## Determination of the volume per atom at which PbTe (rock salt) attains a specified band gap

A value of the volume per atom is sought for which PbTe (rock salt) has a band gap of 0.78 eV, within 0.01 eV. The band gap is calculated with PBE+D4 using the unnamed code. The available settings are restricted to 32.524, 33.203, 33.604, 33.739, 33.879, 34.557, 34.897 and 35.234 Å³.

A first calculation is made at 33.739 Å³, with the result 0.73 eV. As the result is too low and a single run does not indicate the direction, a second calculation is performed at 34.557 Å³, yielding 0.78 eV. The target of 0.78 eV is thus reached within the tolerance, and the search ends here.